## Finding the share of Ga replaced by Al that gives Ga5Sb4As (Cm) the wanted transverse speed of sound

We look for the share of Ga replaced by Al that gives Ga5Sb4As (Cm) a transverse speed of sound of 2.583 km/s, within 0.020 km/s. Each run is a PET-OMAD-S calculation in UPET. You can run the calculation at 20, 60, 80 and 100 %, but at no other setting.

We start at 100 %. The result is 2.679 km/s. Our first run took an end setting. The value came out too high. So we can only move in one direction. We try 60 % and get 2.486 km/s. A straight line through the last two points crosses the target near 80 %. The closest setting we can run is 80 %. It gives 2.587 km/s. We are close enough to 2.583 km/s now, so we stop. In total we made three runs.

Here are all the runs, listed in the order in which they were done.

\begin{tabular}{lr}
\hline
share replaced (\%) & transverse speed of sound (km/s) \\
\hline
100 & 2.679 \\
60 & 2.486 \\
80 & 2.587 \\
\hline
\end{tabular}